To identify a crystal with a band gap of 6.801 eV (tolerance 0.200 eV) among 8 crystals that contain phosphorus, PBE0@PBE calculations were run in GPAW 26.7.0 for one candidate at a time. All crystal structures had been relaxed with r2SCAN+D3(BJ) before these calculations.

The table below lists the mean atomic mass, known in advance for each candidate.

```
candidate	structure	mean atomic mass (u)
AlB4P2N3	Cm	17
Pd3P2S8	P-3m1	49
AsP2H5O10	P-1	17
As2PH5O10	P-1	19
GeP	C2/m	52
PHF2	P2_12_12_1	17
P3H5O10	P-1	14
P4S5	P2_1/m	32
```

Earlier results for crystals that contain phosphorus had shown a tendency for those with a higher mean atomic mass to have a smaller band gap, and the search made use of this.

1. A first calculation for P4S5 yielded a band gap of 3.890 eV.
2. The result was too low, so a crystal with a lower mean atomic mass was chosen next: P3H5O10, with a mean atomic mass of 14 u. It gave 8.671 eV.
3. The straight line through the previous two results reached the target at a mean atomic mass of about 21 u. Among those left, As2PH5O10 was nearest, at 19 u, and its result was 6.708 eV.

This matched the target of 6.801 eV within the tolerance, so this crystal was the one being looked for.